Tuning the volume per atom of Ca2Ni6P5 (I4/mmm) by pressure

For Ca2Ni6P5 (I4/mmm), the pressure that gives a volume per atom of 13.319 Å³, within 0.030 Å³, is sought with r2SCAN calculations in VASP. Runs can be made at 0, 2, 4 and 6 GPa and at no other settings.

The search starts at 0 GPa and gets 13.493 Å³. So far the result is too high, and pressure lowers the volume per atom. The search therefore moves to 4 GPa: 13.133 Å³. A straight line through the last two runs reaches the target at about 1.9 GPa. The nearest available setting, 2 GPa, gives 13.307 Å³. That is close enough to 13.319 Å³, within tolerance, so no further run is made.

All runs, in the order made:

```
pressure (GPa)  volume per atom (Å³)
0                             13.493
4                             13.133
2                             13.307
```